The task is to find the biaxial strain in its plane at which MoTe2 (single layer) has a mean nearest-neighbour distance of 2.753 Å, within 0.002 Å. I use PBE calculations in VASP for it. The available runs cover -2.4, -1.2, 0, +1.2 and +2.4 %, with nothing in between.

The first result, at 0 %, is 2.735 Å.

So far the value comes out too low. I choose +2.4 % next because stretching a crystal usually moves its atoms apart, and it gives 2.753 Å.

That result is close enough to 2.753 Å, and the search ends after two runs.